**A target mean nearest-neighbour distance among crystals of space group P6_3/mmc**

Which of 16 crystals of space group P6_3/mmc has a mean nearest-neighbour distance of 1.52 Å, within 0.03 Å? Candidates are calculated one at a time with PET-OMat-S using UPET.

Below is the mean atomic mass of each candidate, known before the search.

\begin{tabular}{lr}
\hline
candidate & mean atomic mass (u) \\
\hline
Ti2SiC & 34.0 \\
C & 12.0 \\
AlMo4C3 & 55.9 \\
Ba3NaN & 89.8 \\
ScInCu & 74.4 \\
MnAgO2 & 48.7 \\
Pt2Ge & 154.3 \\
BaPtS3 & 85.7 \\
MgO & 20.2 \\
AlAgO2 & 41.7 \\
InCu3 & 76.4 \\
GaRu3 & 93.2 \\
ScTaC2 & 62.5 \\
Ba3SrNb2O9 & 55.3 \\
Mg2PtPb & 112.7 \\
LiYTa & 92.3 \\
\hline
\end{tabular}

The choice of candidate relies on earlier results for crystals of space group P6_3/mmc. In those results, the mean nearest-neighbour distance is mostly larger where the mean atomic mass is higher.

Candidate one is AlAgO2. Its calculated mean nearest-neighbour distance is 1.98 Å.

This is too high. So a crystal with a lower mean atomic mass is next: C, with 12.0 u. It gives 1.54 Å.

This crystal meets the target. No further candidates were checked.